Calculations with PET-OMat-S in UPET are used to find the biaxial strain in the (10-10) plane that brings the density of CaCdF4 (R-3m) to 4.518 g/cm³, within 0.005 g/cm³. Calculations are available only at the following settings: 0, +0.75, +1.5 and +2.25 %.

The first run, at +2.25 %, gives 4.454 g/cm³.

The result is too low, and because stretching a crystal usually lowers its density, the next setting is +0.75 %. It yields 4.518 g/cm³. The result meets the target of 4.518 g/cm³ within the tolerance, so no further run is needed. The search took two runs.